Adjustment of biaxial strain in the (0001) plane to reach the required minimum direct gap of Sc3Ga2InN6 (P3m1)

For Sc3Ga2InN6 (P3m1), the biaxial strain in the (0001) plane was sought at which the minimum direct gap equalled 1.14 eV to within 0.02 eV. All runs used LDA in VASP 6.6.1. Structural relaxation had been done separately, with r2SCAN. The available runs covered -3.6, -2.4, -1.2 and 0 %, and nothing in between or beyond.

A first calculation at 0 % returned 1.50 eV. The search started from an end setting, where the value was found to be too high. This left settings on one side only. -1.2 % followed and yielded 1.39 eV. A straight-line estimate through the last two results gave roughly -3.9 %. Rounded to the nearest available setting, -3.6 %, this yielded 1.14 eV. This was within the tolerance, and the search ended after three runs.

All runs from the steps above were collected in the table below, earliest first.

| strain (%) | minimum direct gap (eV) |
|---|---|
| 0 | 1.50 |
| -1.2 | 1.39 |
| -3.6 | 1.14 |